Which of the crystals that contain titanium has the wanted bulk modulus

Below, 9 crystals that contain titanium are examined one at a time until one has a bulk modulus within 7.0 GPa of 154.5 GPa. Each bulk modulus is calculated with PET-MAD-S 1.6 in UPET.

The table below lists the volume per atom of each candidate, taken from earlier calculations.

```
candidate           volume per atom (Å³)
Ti3TaZn2Si2 (Cmcm)                 14.90
Hf2TiNbC4 (C2/m)                   11.55
TiMoN2 (P-3m1)                      9.90
ZrTiSn2 (Pmn2_1)                   21.78
Ti2NbRu4Mo (Pmmm)                  14.95
Ba3TiSn2O9 (P-3m1)                 13.65
Ti2VMoN4 (Cm)                       9.45
Ba2TiO4 (I4/mmm)                   15.26
Ti2Ta2NbVSi12 (C2)                 13.86
```

In earlier results for crystals that contain titanium, the bulk modulus was mostly lower when the volume per atom was larger. The next candidate is chosen with this in mind.

The search begins with Ba2TiO4, and the result is 111.1 GPa. Since the value falls short of the target, Ti2Ta2NbVSi12 was taken next because of its smaller volume per atom of 13.86 Å³. The result is 154.6 GPa. That matches the target of 154.5 GPa, so this crystal is the one sought.